### Search for a given effective electron mass among crystals with the wurtzite structure

Among 8 crystals with the wurtzite structure, one is sought whose effective electron mass equals 0.414 mₑ, to within 0.008 mₑ. Candidates are calculated one after another with PBE, using FLEUR. Prior to these calculations, the structures were relaxed with PBEsol.

The minimum direct gaps of the candidates are known from previous calculations and are given below.

| candidate | minimum direct gap (eV) |
|---|---|
| ZnSe | 1.397 |
| ZnO | 0.824 |
| ZnS | 2.293 |
| BN | 8.310 |
| AlP | 2.414 |
| SiC | 3.978 |
| BP | 2.748 |
| AlSb | 1.021 |

Prior results for crystals with the wurtzite structure suggest that the effective electron mass is mostly larger where the minimum direct gap is larger, and the search makes use of this relation. For ZnS, the first candidate, the effective electron mass is found to be 0.183 mₑ. Since the value falls short of the target, the search turns to a crystal with a larger minimum direct gap, namely BN (8.310 eV). The result is 0.416 mₑ. Accordingly, this is the crystal sought, and no further candidates need to be examined.